Search over biaxial strain in the (0001) plane for the volume per atom of ZnCd4Se2S3 (R3m)

At which biaxial strain in the (0001) plane does the volume per atom of ZnCd4Se2S3 (R3m) reach 25.80 Å³, within 0.04 Å³? Calculations with r2SCAN in VASP answer this. The data set covers 0, +0.8, +1.6 and +2.4 % and no other settings.

Run 1 is at 0 %. The result is 25.57 Å³. Because stretching a crystal usually gives it more volume, a value that is too low calls for a move to +1.6 %. The run with +1.6 % gives 26.05 Å³. By a straight line through the last two points, the target lies at about +0.77 %. Nearest setting: +0.8 %. Result: 25.81 Å³. The result is within the tolerance, so no further run is needed.